The question is which strain along [110] under uniaxial stress gives Ni3Si (Cu3Au type) a mean nearest-neighbour distance of 2.388 Å, allowing a deviation of 0.003 Å. I answer it with the unnamed code, at the PBEsol level. I can only run calculations at the following settings: -2.4, -1.6, -0.8 and 0 %.

A first calculation at 0 % yields 2.447 Å. The value so far is too high. Since stretching a crystal usually moves its atoms apart, I move to −1.6 %, which gives 2.408 Å. On a straight line through the last two runs the target lies at about −2.42 %, so I go to −2.4 %, the nearest setting on offer. It gives 2.389 Å. With this value inside the tolerance, the search is complete after three runs.